# Pressure required for a given volume per atom of ScAuSn2O6 (Pmm2)

The aim is to find the pressure at which the volume per atom of ScAuSn2O6 (Pmm2) reaches 12.306 Å³, within 0.060 Å³. This is determined with PET-MAD-S 1.6 calculations in UPET 0.3.1. Runs are available at 0, 2.5, 5, 7.5 and 10 GPa and at no intermediate or further settings.

Starting at 7.5 GPa, the calculated value is 12.492 Å³.

The result so far is too high. Since pressure lowers the volume per atom, the next run used 10 GPa, which gave 12.308 Å³.

This is sufficiently close to the target of 12.306 Å³, so the search ends after two runs.